For LaLuCO (R3m), we search for the strain along [0001] under uniaxial stress that gives a volume per atom of 16.61 Å³ within 0.02 Å³, using r2SCAN in VASP. The data set contains runs at -3, -1.5, 0, +1.5 and +3 % only.

We start at 0 % and obtain 16.53 Å³. So far the result is too low. Because stretching a crystal usually gives it more volume, the next run uses +1.5 % and obtains 16.65 Å³. The search ends without a match. The target of 16.61 Å³ lies between the results for the neighbouring settings 0 % and +1.5 %, yet both miss the tolerance. Of the two, +1.5 % comes closest with 16.65 Å³. Linear interpolation puts the target at roughly +1.0 %.